Screening crystals of space group C2 by volume per atom

Which of 13 crystals of space group C2 has a volume per atom of 12.73 Å³, within 0.60 Å³? This is found by calculations with LDA in VASP, one candidate at a time.

The mean atomic mass of each candidate is available beforehand. It is shown here.

```
candidate,mean atomic mass (u)
Si3Ge3N8,30
Al2Ag2TeSe3,79
Al8Cu3Rh,42
YScSi2O7,27
Al3Hg5,135
Nb4AsP3,67
SiO2,20
Au4S3O3,93
MgV2CdO7,32
SnO2,50
CO2,15
V2ZnCdO7,36
GeO2,35
```

For crystals of space group C2, earlier results indicate that mean atomic mass and volume per atom mostly rise together. The candidates are chosen with this in mind.

For Si3Ge3N8, taken first, a volume per atom of 10.25 Å³ is found.

The result is too low. A higher mean atomic mass is therefore sought. Al8Cu3Rh is chosen (42 u), and it gives 14.36 Å³.

By a linear estimate, a mean atomic mass of about 37 u is needed. The closest remaining candidate is V2ZnCdO7 (36 u). The result is 12.46 Å³.

The target of 12.73 Å³ is met by this crystal. The search stops here.